**Searching crystals of space group Pnma for a target mean nearest-neighbour distance**

Here 10 crystals of space group Pnma are searched for a mean nearest-neighbour distance of 1.135 Å, within 0.020 Å, with one candidate at a time calculated by PET-MAD-S 1.6+D3(BJ) in UPET 0.3.1.

Already known for each candidate is the mean atomic mass, given in the following table.

```
candidate  mean atomic mass (u)
BiSCl                        92
BiSBr                       107
TaCuS3                       68
H4CSN2                       10
BiSI                        123
Ba2ZnS3                      73
LaLuO3                       72
SrF2                         42
SbSCl                        63
Sb2Te3                      125
```

The choice is guided by earlier results for crystals of space group Pnma: in these, a higher mean atomic mass mostly comes with a larger mean nearest-neighbour distance.

First comes SbSCl, with a mean nearest-neighbour distance of 2.589 Å. Next, because the value is too high, comes H4CSN2, whose mean atomic mass of 10 u is lower. Its result is 1.141 Å. Since this is within the tolerance of the target value, this crystal is the one that was looked for, found after two runs.